Goal: find the pressure at which the lattice parameter a of CoNi4Si10 (R-3m) is 3.768 Å, give or take 0.003 Å. The calculations are done with SevenNet-l3i5 in SevenNet. Only a fixed set of settings is available for runs, namely 0, 3, 6 and 9 GPa.

The first run, at 0 GPa, gives 3.824 Å. Running 6 GPa next gives 3.781 Å. The choice of side comes from the fact that pressure usually shortens the lattice parameters, and the value before it was too high.

From a straight line through the last two points, the target should be at roughly 7.8 GPa. At 9 GPa, the nearest setting, we get 3.766 Å. This is close enough to the target of 3.768 Å, which ends the search after three runs.